**Biaxial strain in the (001) plane as a means of setting the volume per atom of BaSe (rock salt)**

At which biaxial strain in the (001) plane does the volume per atom of BaSe (rock salt) attain 36.244 Å³, within a tolerance of 0.060 Å³? This question is addressed by PET-MAD-S 1.6 calculations in UPET. The set of settings at which runs were possible comprises -1, -0.5, 0, +0.5 and +1 % and no others.

At +1 %, the first result is 37.150 Å³. The current value is too high. As stretching a crystal usually gives it more volume, the appropriate next setting is +0.5 %, for which the calculation returned 36.846 Å³.

From a linear estimate through the last two points, the target is expected near -0.49 %. We therefore run at -0.5 %, the closest available setting, and obtain 36.240 Å³. This value lies within the tolerance, and the search therefore ends after three runs.

The table below lists each of the runs discussed, in the order of execution.

| strain (%) | volume per atom (Å³) |
|---|---|
| 1 | 37.150 |
| 0.5 | 36.846 |
| -0.5 | 36.240 |